A target volume per atom among crystals that contain oxygen

Using PET-OMat-S in UPET, we calculate the volume per atom of 10 crystals that contain oxygen one by one until a value of 12.064 Å³, within 0.090 Å³, turns up. Below, each candidate appears with its mean atomic mass, which is already known.

| candidate | mean atomic mass (u) |
|---|---|
| AlGa2P3O12 (C2) | 25.07 |
| TiMoPb2O6 (Fm-3m) | 65.42 |
| CoAg2O2 (R-3m) | 61.33 |
| Ba2MgReO6 (Fm-3m) | 58.12 |
| Ba2PdO3 (Immm) | 71.51 |
| HfMoN2O2 (C2/m) | 55.74 |
| TaFeO4 (I-4m2) | 50.13 |
| LaYTi2O6 (I-42m) | 41.95 |
| CO2 (P4_12_12) | 14.67 |
| ZnSnO3 (R-3) | 46.42 |

Earlier results for crystals that contain oxygen point to a trend. A higher mean atomic mass mostly comes with a larger volume per atom, so we pick candidates accordingly.

For HfMoN2O2, the first crystal calculated, the volume per atom is 14.104 Å³. The last value is too high. A lower mean atomic mass points to LaYTi2O6, at 41.95 u, which gives 12.078 Å³. This is the crystal we were looking for, so the search ends here.